## Target minimum optical phonon frequency for SnO2 (Pbcn): scan of biaxial strain in the (010) plane

Which biaxial strain in the (010) plane gives SnO2 (Pbcn) a minimum optical phonon frequency of 137.67 cm⁻¹ within 0.40 cm⁻¹? Runs with PBEsol in VASP answer this. The available settings are limited to -2, -1, 0, +1 and +2 %.

At 0 % the value is 135.53 cm⁻¹. The value is too low, and the direction is not yet known. A second run at −1 % gives 137.84 cm⁻¹. The search is complete after two runs, as this result lies within tolerance. Interpolating between runs gives about −0.93 % for exactly 137.67 cm⁻¹.